# Tuning the lattice parameter b of TiSn3Se2S6 (C2) through the pressure

I ask at which pressure the lattice parameter b of TiSn3Se2S6 (C2) reaches 7.3919 Å, within 0.0060 Å, and answer this with PET-OMat-S calculations in UPET 0.3.1. I could only run calculations at 0, 0.5, 1 and 1.5 GPa, so the answer is restricted to these settings.

I begin at 1.5 GPa, where I find 7.3746 Å. At this point my result was too low. It is known that pressure usually shortens the lattice parameters, so the next setting I chose was 0.5 GPa, and it yielded 7.4357 Å. Drawing a straight line through the two most recent results, I place the target at about 1.22 GPa. The calculation at 1 GPa, the closest setting available, yields 7.4046 Å. I end this search without a suitable setting. The target of 7.3919 Å falls between the results of the neighbouring settings 1 GPa and 1.5 GPa, and both lie outside the tolerance. The better of them is 1 GPa, giving 7.4046 Å. A straight-line estimate between them puts the target near 1.21 GPa.